There are 9 crystals of four elements to choose from, and the target is a formation energy of −0.45 eV/atom, within 0.09 eV/atom. Each candidate gets its own MACE-MPA-0 calculation in MACE.

As a starting point, here is the volume per atom of each candidate from earlier calculations.

\begin{tabular}{lr}
\hline
candidate & volume per atom (Å³) \\
\hline
Na2MnSnTe4 (Cm) & 30.26 \\
MgAl2PbO6 (P4/mmm) & 10.75 \\
Mn3Cu2AuSn2 (Pm) & 15.89 \\
CdCu2SnO4 (P-31m) & 14.49 \\
Hf2SiGeO8 (Cmmm) & 10.67 \\
NiCuAg4Sn2 (Pmm2) & 17.46 \\
Nb2Co2SiGe (P-4m2) & 15.51 \\
GaAgHg2Te4 (I-42m) & 34.57 \\
Zr2HfSi3C6 (P31m) & 13.32 \\
\hline
\end{tabular}

Guided by earlier results for crystals of four elements, the search relies on the finding that those with a larger volume per atom mostly show a higher formation energy.

The search starts with Mn3Cu2AuSn2, which gives 0.06 eV/atom. Above the target, then. Next in line is MgAl2PbO6, chosen for its smaller volume per atom of 10.75 Å³, and it gives −2.11 eV/atom. By a linear estimate from the last two results, the target lies near a volume per atom of 14.68 Å³. The closest remaining candidate is CdCu2SnO4, at 14.49 Å³, which yields −1.14 eV/atom. Below the target, then. Next in line is Nb2Co2SiGe, chosen for its larger volume per atom of 15.51 Å³, and it gives −0.46 eV/atom. That matches the target of −0.45 eV/atom, so this crystal is the one sought.